## Matching a target defect formation energy within gallium vacancies

Looking among 10 gallium vacancies for a defect formation energy of 2.665 eV within 0.200 eV. Defect formation energy is calculated for one candidate at a time, with r2SCAN in the unnamed code.

Earlier calculations give the outward shift of the neighbours of each candidate:

```
candidate	crystal structure	defect	mean outward shift of neighbours (Å)
BaGa6Ir	P4/mmm	Ga vacancy (next to 5 Ga), cell of 31 atoms	0.05
Ga2Ag2Te3S	C2	Ga vacancy, cell of 31 atoms	-0.15
Ga4AsP3	Amm2	Ga vacancy (next to 4 P), cell of 31 atoms	-0.03
GaInAsP	Pmm2	Ga vacancy (site 2 of 3), cell of 23 atoms	-0.06
Sc3AlGa2N6	Cm	Ga vacancy (site 2 of 2), cell of 35 atoms	0.28
LaGa3Pd2	P6/mmm	Ga vacancy, cell of 35 atoms	-0.05
SrGa2Au2	P4/nmm	Ga vacancy (5-fold site), cell of 29 atoms	-0.09
Lu3GaO6	R-3	Ga vacancy (site 2 of 2), cell of 39 atoms	0.17
Ga2In2Sb3As	R3m	Ga vacancy (next to 1 As and 3 Sb), cell of 31 atoms	-0.18
ScGaCu2O4	P-3m1	Ga vacancy, cell of 31 atoms	0.19
```

The choice is guided by earlier results for gallium vacancies: where the outward shift of the neighbours is larger, the defect formation energy is mostly higher.

1. Run 1 is the Ga vacancy in Ga2Ag2Te3S, with defect formation energy at 2.964 eV.
2. This is too high, so a crystal with a smaller outward shift of the neighbours is taken next: the Ga vacancy in Ga2In2Sb3As, whose outward shift of the neighbours is -0.18 Å. It gives 2.764 eV.

It is within tolerance, so this is the crystal sought.